At what pressure does Mg2Si (antifluorite) reach a mean nearest-neighbour distance of 2.6973 Å, within 0.0040 Å? I addressed this with a series of PET-MAD-S 1.6 calculations in UPET. Calculations can be carried out only at the following settings: 0, 1.5, 3, 4.5 and 6 GPa.

The first run, at 0 GPa, gave 2.7410 Å. Given that pressure usually brings the atoms closer together, and that the value so far was too high, the appropriate next setting was 3 GPa. At this setting I found 2.6997 Å. The result agrees with the target within the tolerance, and the search was complete after two runs.